Calculations with PET-OMat-S, run in UPET, are used to find the biaxial strain in the (0001) plane that gives Fe3PO7 (R3m) a density of 3.956 g/cm³ within 0.010 g/cm³. Calculations are possible at -2.4, -1.2, 0, +1.2 and +2.4 % and at no other settings.

The initial run at +2.4 % gives a value of 3.765 g/cm³. It is known that stretching a crystal usually lowers its density. With the current value too low, this points to +1.2 % as the next setting, which gives 3.812 g/cm³.

By a linear estimate from the last two runs, the target lies near -2.5 %. The closest available setting, -2.4 %, gives 3.961 g/cm³. This agrees with the target of 3.956 g/cm³ within the tolerance. The search stops.